The strain along [110] under uniaxial stress at which the mean nearest-neighbour distance of Ba2ZrSnO6 (P4/mmm) reaches 2.224 Å, within 0.001 Å, is sought here by calculations with PBEsol in GPAW 26.7.0. The settings considered here are restricted to -2, -1, 0, +1 and +2 %.

Starting at 0 %, the calculation gives 2.241 Å. It is known that stretching a crystal usually moves its atoms apart. With the current value too high, the calculation was therefore repeated at -2 %, which yielded 2.224 Å. With this value, the target of 2.224 Å is met within the tolerance, so the search was ended after two runs.